# Identifying a crystal with a specified minimum direct gap among crystals that contain arsenic

Which of 10 crystals that contain arsenic has a minimum direct gap of 2.2 eV, within 0.1 eV? Candidates are calculated one at a time with PBE0 in VASP 6.6.1. Structural relaxation had been carried out beforehand with r2SCAN. The following table gives the known mean atomic mass of every candidate.

| candidate | mean atomic mass (u) |
|---|---|
| ZrTiCo2As2 (P-4m2) | 67.80 |
| In5As3P2 (Imm2) | 86.08 |
| AlGa3Sb2As2 (Pmm2) | 78.69 |
| Ga3Sb2As (Imm2) | 87.94 |
| Al6Sb5As (Cm) | 70.47 |
| In6As5N (P31m) | 89.79 |
| AlGaIn4As6 (Cm) | 83.79 |
| GaBAs2 (R3m) | 57.59 |
| MgSiSbAs (I2_12_12_1) | 62.27 |
| NaAsCO (R3m) | 31.48 |

For crystals that contain arsenic, earlier results indicate that the minimum direct gap is mostly smaller when the mean atomic mass is higher. This rule guided the next choice. The first candidate is In5As3P2, with a minimum direct gap of 1.3 eV. The value is below the target, and Al6Sb5As, with a lower mean atomic mass of 70.47 u, is tried next. It gives 2.2 eV. The search ends here, as this crystal fits the target. In total, two runs were made.